## Locating the biaxial strain in the (110) plane at which MgO (rock salt) attains a given volume per atom

Using vdW-DF-cx in SIESTA 5.4.2, we determined the biaxial strain in the (110) plane required for the volume per atom of MgO (rock salt) to equal 9.69 Å³ within 0.03 Å³. Runs are available at 0, +1.2, +2.4 and +3.6 % and at no other settings.

At +3.6 %, the initial run gave a value of 10.26 Å³. It is known that stretching a crystal usually gives it more volume. With the current value too high, the search moved to +2.4 %, where the result was 10.06 Å³. From a linear estimate through the last two runs, the target should be reached at roughly +0.2 %. At 0 %, the closest accessible setting, the value was 9.67 Å³. With this value inside the tolerance, the search was concluded.